## Solving for the pressure at which Au5HCl4 (I4/mmm) reaches a target minimum direct gap

We seek the pressure at which Au5HCl4 (I4/mmm) has a minimum direct gap of 0.244 eV, within 0.008 eV. The calculations use r2SCAN+D3(BJ) in the unnamed plane-wave code. Only the following settings can be computed: 0, 1.5, 3 and 4.5 GPa.

The search begins at 4.5 GPa. This gives 0.386 eV.

An extreme setting was tried first. The value there is too high. Only one direction is left open. Setting 1.5 GPa is run next. It yields 0.247 eV. The result is close enough to 0.244 eV. No further run is needed.